Crystals of three elements selected by their minimum direct gap

The aim is to find, among 12 crystals of three elements, a crystal with a minimum direct gap of 2.204 eV, allowing 0.100 eV. Calculations with r2SCAN+D3(BJ) in the unnamed plane-wave code are done for one candidate after another.

For each candidate, the table below lists the formation energy obtained in earlier calculations.

\begin{tabular}{lrr}
\hline
candidate & structure & formation energy (eV/atom) \\
\hline
Ge3As2P & C2/m & -0.042 \\
NbBO4 & I4\_1/amd & -2.821 \\
In2GeTe & I-42d & -0.226 \\
MgSb2O6 & C2/m & -1.784 \\
YGa3O6 & R3 & -2.510 \\
ScSbTe3 & P3m1 & -0.593 \\
Au5HBr4 & I4/mmm & -0.015 \\
H8C16S3 & P2\_12\_12\_1 & 0.017 \\
HfZnF6 & R-3 & -3.505 \\
H3SeC4 & P2\_1/c & 0.096 \\
InGeTe3 & R-3 & -0.269 \\
AlB3N4 & Imm2 & -0.953 \\
\hline
\end{tabular}

For crystals of three elements, earlier results indicate that the minimum direct gap is mostly smaller where the formation energy is higher. This relation helps in choosing which candidate to try.

Starting with NbBO4, we obtain a minimum direct gap of 3.172 eV.

This is too high, so a crystal with a higher formation energy is chosen next: YGa3O6, with a formation energy of -2.510 eV/atom. It gives 3.955 eV.

Against the guiding tendency, YGa3O6 ends up further from the target, a reminder that the formation energy is not all that counts. We carry on. Being above the target, this result leads us to MgSb2O6, which has a higher formation energy of -1.784 eV/atom. The calculation returns 2.158 eV.

Since this result falls within the tolerance, this is the crystal that was sought, found after three runs.